### Memo: biaxial strain in the (001) plane needed to reach a target mean nearest-neighbour distance for ZrHfO4 (Cmmm)

To find the biaxial strain in the (001) plane that brings the mean nearest-neighbour distance of ZrHfO4 (Cmmm) to 2.0977 Å (within 0.0020 Å), a series of SevenNet-l3i5 calculations was run in SevenNet 0.13.0. Only the following settings can be checked: -3, -2, -1 and 0 %.

First, at 0 %: 2.1035 Å. Current result: too high. It is known that stretching a crystal usually moves its atoms apart. That points to -1 %, which gives 2.0926 Å. No available setting meets the target. Neighbours -1 % and 0 % bracket 2.0977 Å, yet both miss the tolerance. Closest: -1 %, at 2.0926 Å. Linear interpolation puts the target at about -0.5 %.